A screen of crystals of three elements for a chosen volume per atom

Among 12 crystals of three elements, we look for a volume per atom of 13.688 Å³. A deviation of up to 0.400 Å³ is accepted. Candidates are calculated one by one with PBEsol, using VASP 6.6.1.

The mean atomic mass is already known for each candidate. The table lists it.

| candidate | mean atomic mass (u) |
|---|---|
| NbSiC (P4/nmm) | 44.3 |
| LiMg2Ag3 (P-3m1) | 63.2 |
| Bi2TeO2 (I4/mmm) | 115.5 |
| Li2SiN2 (I4/mmm) | 14.0 |
| Na3BiO4 (P2/c) | 42.7 |
| KBiO2 (P4mm) | 70.0 |
| Mg4Ta2S9 (P-3c1) | 49.8 |
| Ga3AsP2 (Cm) | 57.7 |
| Al5Co2Cu (Pm) | 39.5 |
| SrPbO3 (P3m1) | 68.6 |
| CaLiO2 (P4/mmm) | 19.8 |
| VAlSe4 (I-4) | 65.6 |

For crystals of three elements, a higher mean atomic mass mostly means a larger volume per atom. We use this to choose the next candidate. We start with Ga3AsP2. The result is 20.901 Å³. This is too high. So the next crystal should have a lower mean atomic mass. We take Li2SiN2, with mean atomic mass 14.0 u. It gives 13.641 Å³. So the search ends with this crystal, close enough to 13.688 Å³.